## Search over pressure for a chosen minimum direct gap of Y3CF5 (P-62m)

This entry records a search over pressure for Y3CF5 (P-62m). The target is a minimum direct gap of 1.487 eV, within 0.010 eV, and each run is an r2SCAN calculation in GPAW. The available runs cover 0, 2, 4 and 6 GPa and nothing in between.

Starting at 0 GPa, I obtain 1.653 eV. My first run used a setting at one end of the available range, and the value came out too high. That left only the settings on one side. I ran 2 GPa next, and it gave 1.573 eV. A straight line through the last two runs reaches the target at about 4.1 GPa. The nearest setting available is 4 GPa, which gives 1.480 eV. This result meets the target within the tolerance, and three runs were enough.